The target is a strain normal to the plane of −1.218 % for ZnCdSnO4 (Imma), with a tolerance of 0.100 %. We vary the biaxial strain in the (010) plane and calculate each setting with PBEsol in VASP 6.6.1. Only the settings -1.6, -0.8, +0.8 and +1.6 % can be computed, and the search is restricted to these values.

We start at −0.8 % and obtain 0.673 %.

The result so far is too high, and a crystal that is stretched in a plane usually gets thinner across it. On that basis the search continues with +0.8 %, which returns −0.633 %.

From the last two runs, a linear estimate gives about +1.52 %. At +1.6 %, the nearest available setting, the result is −1.222 %.

With this result inside the tolerance, the search is complete. It took three runs in total.